We have 9 crystals that contain palladium and want one whose Debye temperature is 132.7 K, give or take 8.0 K. We calculate the Debye temperature for one candidate after another with r2SCAN in VASP. The table below collects the volume per atom of each candidate, as earlier calculations give it.

```
candidate,volume per atom (Å³)
PdPt3S4 (Fmmm),18.72
PdS (wurtzite),19.07
TaPd (R-3m),16.38
ZrPdSi (Pnma),16.43
NiPd (P4/mmm),12.94
Cu3Pd (Cu3Au type),12.44
Zr3Pd5 (P4/mmm),17.59
Pd3Pt (Cu3Au type),15.03
Ga2Pd (antifluorite),17.30
```

For crystals that contain palladium, earlier results tell us something useful: when the volume per atom is larger, the Debye temperature is mostly lower. So we let the volume per atom steer the search.

We begin with Ga2Pd and get 189.0 K. Since we're above the target, we try PdPt3S4, with its larger volume per atom of 18.72 Å³. It gives 237.4 K. With PdPt3S4, we move further from the target instead of closer. So volume per atom doesn't decide everything, and we go on. Since we're above the target, we try PdS, with its larger volume per atom of 19.07 Å³. It gives 135.8 K. Here we find it: this is the crystal we are after.